We searched 9 films that contain bromine for an electron affinity of 2.5 eV (within 0.1 eV). The electron affinity of each candidate was computed in turn with PBEsol in GPAW. Earlier calculations give the mean nearest-neighbour distance for every candidate, as summarised in the following table.

| candidate | crystal structure | film | mean nearest-neighbour distance (Å) |
|---|---|---|---|
| Cs2RbBr3(001) | – | 10 Å, Cs at the surface | 3.42 |
| Na2Ag5Br7(110) | – | 14 Å, Na at the surface | 2.81 |
| Cs2Ga2Br3Cl3(110) | Fmm2 | 7.5 Å | 2.56 |
| CsRbSiI5Br(010) | Imm2 | 11.9 Å | 2.86 |
| PbBrF(100) | P4/nmm | 4.1 Å | 2.50 |
| CsSrBr3(001) | Pnma | 12.1 Å | 3.08 |
| LiBr(001) | rock salt | 8.3 Å | 2.65 |
| NaBr(110) | rock salt | 12.5 Å | 2.89 |
| NaAgBrCl(11-20) | R3m | 8.1 Å | 2.64 |

Among films that contain bromine, a larger mean nearest-neighbour distance has mostly gone together with a smaller electron affinity in earlier results. This trend guides which candidate we try next. Calculating NaAgBrCl(11-20) first, we find an electron affinity of 3.2 eV. Since the value is too high, the next candidate should have a larger mean nearest-neighbour distance. We chose Na2Ag5Br7(110), with 2.81 Å, and found 3.3 eV. Na2Ag5Br7(110) does not follow the rule of thumb: its result lies further from the target, so the mean nearest-neighbour distance is not the whole story. The search continues. To bring the result down, we pick a crystal with a larger mean nearest-neighbour distance, namely CsSrBr3(001) (3.08 Å), and obtain 2.5 eV. This is within the tolerance of the target value, so this crystal is the one we were looking for, found after three runs.